### Screening crystals of space group I4/mcm for a target density

Search among 12 crystals of space group I4/mcm for a density of 6.85 g/cm³ (tolerance 0.40 g/cm³). Each candidate run separately, PBE in VASP. Listed below: candidates and mean atomic mass (known beforehand).

```
candidate  mean atomic mass (u)
LaScO3                     46.4
Ta5Si3                    123.6
NaGaSe2                    62.7
KAgF3                      40.8
SrTiO3                     36.7
CdPbS2                     95.9
LuScO3                     53.6
Ta2Co                     140.3
MgMnO3                     25.4
FeSn2                      97.8
Ta2Ni                     140.2
LuGaO3                     58.5
```

The choice of candidates relies on earlier results for crystals of space group I4/mcm, in which a higher mean atomic mass has mostly come with a higher density.

Began with KAgF3, which gives 4.01 g/cm³. This is too low, so the next candidate has a higher mean atomic mass: NaGaSe2, with 62.7 u. It gives 4.36 g/cm³. Below target, so higher mean atomic mass next: CdPbS2, mean atomic mass 95.9 u, gives 6.87 g/cm³. Accepted as the crystal looked for. Total: three runs.